Target: a mean nearest-neighbour distance of 2.5395 Å, within 0.0100 Å, among 12 crystals of space group Pmm2. Candidates are calculated one at a time with EAM in LAMMPS.

Candidates, with mean atomic mass as already known:

| candidate | mean atomic mass (u) |
|---|---|
| FeCo3 | 58.2 |
| Co2Ni2PdPt3 | 115.9 |
| Fe8Co4Ni3Pd | 60.3 |
| FeCoNi | 57.8 |
| Fe3CoNi5Pd3 | 69.9 |
| CoNi2Pd | 70.7 |
| AgPtMo2 | 123.7 |
| WMo | 139.9 |
| FeNiPdPt | 104.0 |
| CoNiPd2 | 82.6 |
| AlCoNiPt | 84.9 |
| Ni6PdPt | 81.7 |

The choice relies on earlier results for crystals of space group Pmm2: where the mean atomic mass is higher, the mean nearest-neighbour distance is mostly larger.

Candidate 1, FeCo3: mean nearest-neighbour distance 2.5038 Å.

That is too low. Next comes a crystal with a higher mean atomic mass: Fe3CoNi5Pd3, at 69.9 u. It gives 2.5482 Å.

This meets the target. Result: Fe3CoNi5Pd3, 2.5482 Å, after two runs.